The aim was a volume per atom of 12.491 Å³ for CaNb2PbO6 (Amm2), within 0.010 Å³, by varying the strain along [100] under uniaxial stress. Calculations used PBEsol in Quantum ESPRESSO 7.5. Only -4.5, -3, -1.5 and 0 % are available as settings for the runs.

The run at 0 % gives 12.711 Å³. It is known that stretching a crystal usually gives it more volume. The result so far was too high, so the next setting was -1.5 %. This gave 12.642 Å³. A straight line through the last two runs points to about -4.8 %. The run at -4.5 %, the nearest setting, gives 12.492 Å³. The search stops here, since the result matches 12.491 Å³ within the tolerance.